We search for the pressure at which the minimum direct gap of Mg3ZnO4 (Pm-3m) reaches 3.961 eV within 0.040 eV, using PBEsol calculations in the unnamed code. The available settings are limited to 0, 5, 10, 15 and 20 GPa.

At 0 GPa, the first calculation yields 3.371 eV. Because the first run already sits at the end of the available range and its result is too low, the search continues on the one remaining side with 10 GPa, which yields 3.861 eV.

A further step in the same direction, to 20 GPa, gives 4.289 eV. Since the results at 10 GPa and 20 GPa bracket the target, we calculate at 15 GPa in between and obtain 4.081 eV. None of the available settings gives a result within the tolerance. The results for the neighbours 10 GPa and 15 GPa enclose the target of 3.961 eV, and 10 GPa lies nearest with 3.861 eV. Interpolating linearly between them gives roughly 12.3 GPa for the target.